The task is to find, among 12 crystals that contain silicon, one whose electronic permittivity is 8.169 to within 0.100. Each candidate is calculated in turn with PBEsol in VASP.

Before the search, we gather the band gap of each candidate from earlier calculations into a table.

| candidate | band gap (eV) |
|---|---|
| YTaSi2O8 (I-4m2) | 3.44 |
| Mg2SiO4 (Pnma) | 4.71 |
| SiSnSe2S2 (C2) | 1.60 |
| SiGe3O8 (Cmmm) | 2.23 |
| HfSi2Ge2SnN8 (P1) | 1.53 |
| Si7PbC8 (F-43m) | 1.45 |
| Hf3SiO8 (Immm) | 2.68 |
| HfSi2SnO8 (Immm) | 2.52 |
| HfSi2SnO8 (Cmmm) | 2.78 |
| Mg3ZnSiGeO8 (P3m1) | 3.31 |
| Li2CdSiO4 (Pmm2) | 1.65 |
| MgZnSi2O6 (R3) | 4.54 |

Since earlier results for crystals that contain silicon show the electronic permittivity mostly falling as the band gap rises, we choose candidates with this in mind. We start with HfSi2Ge2SnN8. The calculation gives 6.440. This is too low, so we turn to a crystal with a smaller band gap: Si7PbC8, with 1.45 eV. It gives 8.158. That matches the target of 8.169, and the search is complete.